Screening crystals of three elements for a target mean nearest-neighbour distance

Among 14 crystals of three elements, I look for one whose mean nearest-neighbour distance is 2.712 Å within 0.040 Å. Each candidate gets its own MACE-MPA-0+D3(BJ) calculation in MACE. The candidates and their known mean atomic mass are as follows.

```
candidate,structure,mean atomic mass (u)
ZrSnS4,Imma,56.4
HfTiS4,P2/m,59.1
ZrTi3S8,Cmmm,40.9
NaRhO2,R-3m,39.5
HgSO4,F-43m,49.4
ScGaO3,Cm,32.5
Na3InF6,Fm-3m,29.8
HfSnO4,I4_1/amd,60.2
Cd3HgS4,P3m1,83.3
ZnCu2O4,I4_1/amd,36.6
InSeBr,Pnma,91.2
ScSbTe3,P2/m,109.9
Mg2CdAs2,P-3m1,62.2
Al2Si4O11,P-1,20.1
```

Earlier results for crystals of three elements show that those with a higher mean atomic mass mostly have a larger mean nearest-neighbour distance. I use this to choose the next candidate.

The first candidate is Na3InF6, with a mean nearest-neighbour distance of 2.279 Å. Below the target. A crystal with a higher mean atomic mass comes next, ZrSnS4 with 56.4 u, giving 2.569 Å. A linear estimate from the last two results gives a mean atomic mass of roughly 69.5 u. The closest remaining candidate is Mg2CdAs2 (62.2 u), which yields 2.694 Å. The result lies within the tolerance, so this crystal is the one sought.